This section searches 8 sheets that contain chlorine for one with an electron affinity of 3.2 eV, to within 0.1 eV. Candidates are calculated one at a time with PBE0@PBE in GPAW. The geometries were taken from an earlier relaxation with PBE+D3(BJ). The following table collects the band gap of every candidate, taken from earlier calculations.

| candidate | form | band gap (eV) |
|---|---|---|
| MgCdCl4 | single layer | 6.5 |
| LiBiCl4 | 2 layers | 4.5 |
| AlCl3 | 5 layers | 7.4 |
| LiBiBr2Cl2 | 2 layers | 4.4 |
| CdBiClO2 | 2 layers | 4.8 |
| MgCl2 | 3 layers | 7.9 |
| HfNCl | 2 layers | 4.0 |
| ZnCdCl4 | 2 layers | 6.0 |

For sheets that contain chlorine, it is known from earlier results that the band gap and the electron affinity mostly move in opposite directions: those with a larger band gap tend to have a smaller electron affinity. This served as a guide in choosing.

Starting with MgCl2, the calculated electron affinity is 1.6 eV. The value falls short of the target, and the search therefore moves to a smaller band gap. For CdBiClO2, with a band gap of 4.8 eV, the result is 3.5 eV. With the result too high, ZnCdCl4 is chosen next for its larger band gap of 6.0 eV. It gives 3.2 eV. The result agrees with the target of 3.2 eV within the tolerance, and the search among the crystals ends here.